For ZnSe (zinc blende), the share of Zn replaced by Be is varied until the entropy at 298 K equals 32.0 J/(K·mol of atoms) within 0.7 J/(K·mol of atoms). All runs use PET-OMAD-S in UPET. No settings other than 0, 25, 50, 75 and 100 % are available for runs.

A first run at 100 % gives 21.8 J/(K·mol of atoms). An extreme setting was used first and produced a result below the target. Only one side of the range is left to search. 50 % gave 28.8 J/(K·mol of atoms). A straight line through the two latest results meets the target at about 27 %. The setting 25 % is taken as nearest and gives 32.4 J/(K·mol of atoms). The search is complete after three runs: at 25 %, the result is 32.4 J/(K·mol of atoms).

All runs described above are listed below in the order in which they were made.

```
share replaced (%),entropy at 298 K (J/(K·mol of atoms))
100,21.8
50,28.8
25,32.4
```